Task: find the strain along [110] under uniaxial stress at which the density of NbP (I4_1md) reaches 6.72 g/cm³, within 0.01 g/cm³. We answer this with PBEsol calculations in GPAW. The available settings are -3, -2, -1 and 0 %. No other values can be used.

We start at 0 %. The result is 6.62 g/cm³. So far the result is too low. We use a known fact here: stretching a crystal usually lowers its density. This points to −1 %, which gives 6.65 g/cm³. A linear estimate from the last two runs gives about −3.3 %. The nearest setting available is −3 %. There we get 6.72 g/cm³. The result is within the tolerance. The search is done.